Out of 8 silicon-doped crystals that contain selenium, one with a change in volume per atom of −0.58 % is sought, within 0.09 %. Each candidate is calculated in turn with r2SCAN+D3(BJ) in VASP.

Known values of the distance to the site's neighbours, from earlier calculations, are listed for each candidate below.

```
candidate  crystal structure                      defect  mean distance to neighbours (Å)
Bi4As2Se3              P-3m1  Si-doped, cell of 36 atoms                            2.914
GaSe                P6_3/mmc  Si-doped, cell of 32 atoms                            2.377
Ga3InSe3S               P3m1  Si-doped, cell of 32 atoms                            2.312
PtSe2              CdI2 type  Si-doped, cell of 27 atoms                            2.448
Sb2TeSe2                R-3m  Si-doped, cell of 35 atoms                            2.826
In2TeSe               P6_3mc  Si-doped, cell of 32 atoms                            2.429
InSe                P6_3/mmc  Si-doped, cell of 32 atoms                            2.426
WSe2                P6_3/mmc  Si-doped, cell of 24 atoms                            2.485
```

Among silicon-doped crystals that contain selenium, a larger distance to the site's neighbours mostly goes with a smaller change in volume per atom, according to earlier results. The search uses this as a guide.

The search starts with Si-doped Ga3InSe3S, which gives −0.02 %. That is too high, so the next candidate has a larger distance to the site's neighbours: Si-doped InSe, with 2.426 Å. It gives −1.26 %. A straight line through the last two results puts the target at a distance to the site's neighbours of about 2.363 Å. Of the remaining candidates, Si-doped GaSe comes nearest, with 2.377 Å, and gives −0.64 %. This crystal meets the target, which ends the search after three runs.